At which biaxial strain in its plane does the mean nearest-neighbour distance of MoTeSe (single layer) come to 2.6398 Å, within 0.0020 Å? We answer this with PBE calculations in CP2K. The settings we can compute are limited to 0, +1, +2 and +3 %.

To begin with, we calculate at 0 % and get 2.6349 Å. So far the result is too low. We know that stretching a crystal usually moves its atoms apart, and that points the search toward +2 %. The run with +2 % gave 2.6511 Å. Following a straight line through the last two runs, the target falls at about +0.6 %. So the next run is at +1 %, the nearest available setting, giving 2.6428 Å. Neither 0 % nor +1 % gets within the tolerance of the target, although 2.6398 Å sits between their results and the two settings are neighbours. The closer result belongs to +1 %, at 2.6428 Å. Drawing a straight line between the two results, the target would be reached at about +0.6 %.